# Finding a suitable estimated Vickers hardness among crystals that contain indium

Using LDA in CP2K 2026.2, we calculate the estimated Vickers hardness of 11 crystals that contain indium one at a time until one reaches 11.95 GPa, within 0.08 GPa. As a starting point, the following table gives the bulk modulus of each candidate, taken from earlier calculations.

| candidate | bulk modulus (GPa) |
|---|---|
| InAs (zinc blende) | 59.46 |
| AlIn2As3 (P3m1) | 63.79 |
| AlIn2P3 (P3m1) | 76.12 |
| In3Sb2P (Imm2) | 52.87 |
| AlIn2Sb3 (P3m1) | 49.62 |
| GaIn2AsP2 (I-4m2) | 71.58 |
| InAlN2 (P3m1) | 167.46 |
| In2SbAs (P-4m2) | 52.21 |
| In3As2P (I-4m2) | 62.92 |
| GaInAsP (Pmm2) | 71.55 |
| InP (zinc blende) | 70.75 |

Within crystals that contain indium, earlier results link a higher bulk modulus to a higher estimated Vickers hardness in most cases, which offers a guide for the search.

We begin with InP, for which the calculation gives 5.12 GPa. Being below the target, this result leads us to InAlN2, which has a higher bulk modulus of 167.46 GPa. The calculation returns 12.00 GPa. Since this result falls within the tolerance, this is the crystal that was sought, found after two runs.